**Finding the shear strain ε_xy that gives Si (diamond) the wanted minimum direct gap**

The question for Si (diamond) is which shear strain ε_xy puts its minimum direct gap at 2.49 eV, allowing 0.02 eV either way. We find out with r2SCAN calculations in the unnamed code. Only the settings 0, +0.29, +0.57, +0.86, +1.14, +1.43, +1.71 and +2 % were available for the calculations.

We start at 0 %, which gives 2.74 eV. Our first run used the outermost setting there is, and the value it gave is too high. That leaves just one side to explore, so we move on to +0.86 %, which yields 2.56 eV. The straight line through the last two points meets the target at roughly +1.19 %. At +1.14 %, the closest available setting, the result is 2.50 eV. With this result inside the tolerance, we can stop the search.